Our task is to find a crystal. It should have an effective electron mass of 0.25 mₑ, within 0.02 mₑ. The candidates are 10 crystals that contain lithium, and we calculate them one by one with PBEsol in SIESTA 5.4.2. Earlier calculations give the band gap of each candidate. The table below lists these values.

| candidate | band gap (eV) |
|---|---|
| Na3LiAgBr2Cl3 (Imm2) | 2.84 |
| Li8H6BrClO6 (Pm) | 4.58 |
| Li2Zn2SbP (P-4m2) | 0.36 |
| LiPbBO4 (I-4) | 1.25 |
| Li4ClF3 (Pm-3m) | 7.39 |
| SrLi4N2 (I4_1/amd) | 0.94 |
| Li2AlGaSe4 (Pc) | 2.37 |
| Li2SnS2O (P1) | 1.39 |
| LiAlS2 (I-42d) | 3.32 |
| LiMg2AlSe4 (I-42m) | 2.78 |

For crystals that contain lithium, a larger band gap mostly goes with a larger effective electron mass. Earlier results show this. It helps us pick the next candidate.

1. Let us begin with Li8H6BrClO6. Its effective electron mass is 0.54 mₑ.
2. This result is too high. So we pick a crystal with a smaller band gap. We choose Li2SnS2O, whose band gap is 1.39 eV. It gives 0.39 mₑ.
3. The result is above what we want. We turn to Li2Zn2SbP, which has a smaller band gap of 0.36 eV. Its calculation gives 0.08 mₑ.
4. A straight line through the last two results puts the target at a band gap of about 0.92 eV. Of the remaining candidates, SrLi4N2 comes nearest (0.94 eV), and it gives 0.26 mₑ.

This is the crystal we were looking for. The search stops here.